The strain along [11-20] under uniaxial stress that brings the band gap of ZnSnBi2O6 (R3) to 2.980 eV ± 0.005 eV is sought, using LDA in SIESTA 5.4.2. Structural relaxation was done separately, with PBEsol, before these runs. Runs are possible only at 0, +0.5, +1 and +1.5 %.

Starting at +1 % gives 2.918 eV.

Below target, direction unknown. Next run at 0 %: 2.982 eV.

This is close enough to 2.980 eV. The search is complete.

An interpolation between runs puts the exact value of 2.980 eV near +0.031 %.